Selecting from crystals that contain phosphorus by minimum direct gap

We look among 10 crystals that contain phosphorus for one with a minimum direct gap of 1.939 eV, within 0.070 eV. The minimum direct gap is calculated for one candidate at a time, with G0W0@r2SCAN in VASP 6.6.1. The structures come from an earlier relaxation with r2SCAN.

We already know the mean atomic mass of all candidates. The table shows it.

```
candidate   structure  mean atomic mass (u)
Al3In2As4P       Imm2                    64
InP          P4_2/mnm                    73
In4AsP3           R3m                    78
In6SbAsP4        C222                    84
Ga2AsP             Cm                    61
Al3As2P         I-4m2                    44
Al4AsP3           R3m                    34
B2AsP              Cm                    32
Ag6AsPS8           Pm                    63
Al6SbAsP4        C222                    40
```

This trend holds for crystals that contain phosphorus in earlier results: a higher mean atomic mass mostly means a smaller minimum direct gap. It guides the next choice. A first calculation, for Ga2AsP, gives 2.164 eV. This is too high, so a crystal with a higher mean atomic mass is next: Al3In2As4P, with 64 u. It gives 1.972 eV. This is the crystal sought. In total, two runs were made.